Calculations with PBEsol in VASP 6.6.1 are used to determine the pressure at which Si3N4 (P6_3/m) has a density of 3.254 g/cm³, to within 0.006 g/cm³. Calculations are available only at the following settings: 0, 3, 6 and 9 GPa.

The first run, at 9 GPa, gives 3.289 g/cm³.

The current value is too high, and the physics offers a clear guide here: pressure raises the density. Following this, the search turns to 6 GPa, where the value is 3.253 g/cm³.

With the result now inside the tolerance, the search ends. It required two runs in all.

An interpolation between the runs places the exact value of 3.254 g/cm³ near 6.08 GPa.